Here the question was which of 12 crystals of space group Fm-3m reaches a density of 5.8 g/cm³, to within 0.1 g/cm³. The candidates were done one after another with SevenNet-l3i5 in SevenNet.

What we did know from the start is the mean atomic mass of each crystal:

```
candidate	mean atomic mass (u)
Ba2FeTeO6	55
La2TiGaS6	59
SnAsO3	48
SrEuTi2O6	43
Y6Al2N	67
Sr2TiMoO6	42
HfCrF6	43
RbKCa2F6	32
AlMo3	79
Ca2ZrTiO6	32
Ba2ScNbO6	51
Ba2ZnReO6	62
```

Earlier results for crystals of space group Fm-3m show that those with a higher mean atomic mass mostly have a higher density. That gives a sensible way to choose which candidate to try.

The search begins with Sr2TiMoO6. Its density is 5.3 g/cm³. The value is too low. Going to a higher mean atomic mass leads to SnAsO3 at 48 u, which gives 6.3 g/cm³. This is more than the target, which points toward a lower mean atomic mass. SrEuTi2O6, with 43 u, gives 5.9 g/cm³. With 5.9 g/cm³, SrEuTi2O6 is close enough to 5.8 g/cm³. That makes three runs altogether.